The question is which of 8 crystals of three elements has a transverse speed of sound of 1.5 km/s, within 0.1 km/s. The transverse speed of sound is calculated for one candidate at a time with PET-OMat-S in UPET.

The candidates and their known mean atomic masses are listed below.

| candidate | mean atomic mass (u) |
|---|---|
| Nb4FeS8 (F-43m) | 52.6 |
| MgNi2Sb (Heusler) | 65.9 |
| Si9Ge3N16 (P1) | 24.8 |
| HgPb3Te4 (Pm-3m) | 166.6 |
| Al8BiAs7 (Pmm2) | 59.3 |
| AlCo2Pt (Pmmm) | 85.0 |
| FeRu2Pb (Heusler) | 116.3 |
| MnPtSb (P-43m) | 123.9 |

This search draws on earlier results for crystals of three elements. In those, the transverse speed of sound was mostly lower when the mean atomic mass was higher. The next candidate is chosen accordingly.

The first candidate is AlCo2Pt. Its transverse speed of sound comes out as 2.6 km/s. The target is lower. Hence FeRu2Pb is tried, whose mean atomic mass is higher at 116.3 u. Its value is 2.3 km/s. The value is too high. The search moves to a higher mean atomic mass. For MnPtSb, with 123.9 u, the result is 1.6 km/s. With this result the search is complete after three runs. This crystal is the answer.